At which shear strain between [11-20] and [1-100] does the mean nearest-neighbour distance of CrNiAs (P-62m) reach 2.4111 Å, within 0.0020 Å? Calculations with CHGNet 0.3.0 in the chgnet package answer this. Calculations are available only at the following settings: 0, +2.25, +4.5 and +6.75 %.

A first calculation at 0 % yields 2.4289 Å. Starting at an extreme setting gave a value above the target. The remaining candidates therefore all lie on one side, and +2.25 % is tried next. The result is 2.4223 Å. From the last two runs, a linear estimate gives about +6.1 %. The closest available setting, +6.75 %, yields 2.4077 Å. The runs at +2.25 % and +6.75 % lie on either side of the target. At +4.5 %, in between, we obtain 2.4153 Å. The search ends without a match. Settings +4.5 % and +6.75 % are neighbours, and their results enclose the target of 2.4111 Å, yet both miss the tolerance. Closest is +6.75 % at 2.4077 Å. Linear interpolation places the target near +5.7 %.

The runs described above are gathered here, with the earliest first.

```
strain (%)  mean nearest-neighbour distance (Å)
0                                        2.4289
2.25                                     2.4223
6.75                                     2.4077
4.5                                      2.4153
```